Problem: find a crystal among 12 crystals of space group I4/m with a transverse speed of sound of 1.713 km/s, within 0.070 km/s. Method: calculate the transverse speed of sound with PET-OMat-S in UPET, candidate by candidate. Below, each candidate is listed with its mean atomic mass, which is known beforehand.

| candidate | mean atomic mass (u) |
|---|---|
| Cu4Pd | 72 |
| CrPd4 | 96 |
| Ta4NbC4 | 96 |
| Ti4NbN5 | 35 |
| CrPt4 | 166 |
| CrNi4 | 57 |
| Al2TeSe4 | 71 |
| Ag4TeS5 | 72 |
| Ba2CuWSe6 | 100 |
| AlNi4 | 52 |
| NbAg4 | 105 |
| Co4W | 84 |

Earlier results for crystals of space group I4/m show that those with a higher mean atomic mass mostly have a lower transverse speed of sound. This guides the choice. Our first choice is Al2TeSe4, and its transverse speed of sound is 2.210 km/s. Too high. A higher mean atomic mass should help, so the next candidate is Co4W, with a mean atomic mass of 84 u. It gives 3.016 km/s. The result for Co4W moved away from the target, against the rule of thumb, so the mean atomic mass is not all that counts. The search continues. Since the value is too high, we choose NbAg4, whose mean atomic mass is higher, at 105 u. Its result is 1.667 km/s. The search is therefore complete after three runs, and this crystal is the answer.